Goal for TiB2 (P6/mmm): find the biaxial strain in the (0001) plane at which its mean nearest-neighbour distance reaches 1.982 Å, within 0.002 Å. We calculate this with PBE in SIESTA 5.4.2. The available settings are limited to -1, 0, +1 and +2 %, and the answer must be sought among these.

We started at 0 % and got 1.967 Å. With the value too low and knowing that stretching a crystal usually moves its atoms apart, we step over to +1 %. That run gives 1.981 Å. That is within the tolerance, so the search stops here after two runs.